The task was to set the biaxial strain in the (001) plane so that In4Se3S3 (P2/m) had a mean nearest-neighbour distance of 2.600 Å, within 0.002 Å. Calculations with SevenNet-0+D3(BJ) in SevenNet answered it. We could run the calculations at -3, -1.5, 0, +1.5 and +3 % and at no other settings.

The search began at 0 %, which gave 2.614 Å. Stretching a crystal usually moves its atoms apart. The value so far was too high, so this fixed the side to search. We ran -1.5 % and obtained 2.600 Å. The target was 2.600 Å, and this result fell within the tolerance. The search ended.